# Pt2SiGe (Pmn2_1): finding the biaxial strain in the (010) plane that gives a chosen density

Which biaxial strain in the (010) plane brings the density of Pt2SiGe (Pmn2_1) to 12.43 g/cm³, within 0.01 g/cm³? Calculations with SevenNet-l3i5, carried out in SevenNet, settle this. The settings open to calculation are -1, 0, +1 and +2 %.

We begin at +1 %. The result is 12.51 g/cm³.

At this stage the value is too high. Because stretching a crystal usually lowers its density, the search moves to +2 %. The result is 12.43 g/cm³.

The tolerance is satisfied. The search therefore ends.